PBE calculations in VASP 6.6.1 locate the strain along [010] under uniaxial stress that gives NaGaSi2O6 (C2/c) a volume per atom of 10.959 Å³, within 0.007 Å³. The setup permits calculations at 0, +0.75, +1.5 and +2.25 % and at no other settings.

Starting at 0 %, the result is 10.920 Å³.

The current result is too low, and stretching a crystal usually gives it more volume. The search therefore tries +0.75 % next and obtains 10.963 Å³.

This is close enough to 10.959 Å³ to meet the tolerance, so no further runs follow.

Exactly 10.959 Å³ falls at approximately +0.680 % when we interpolate between runs.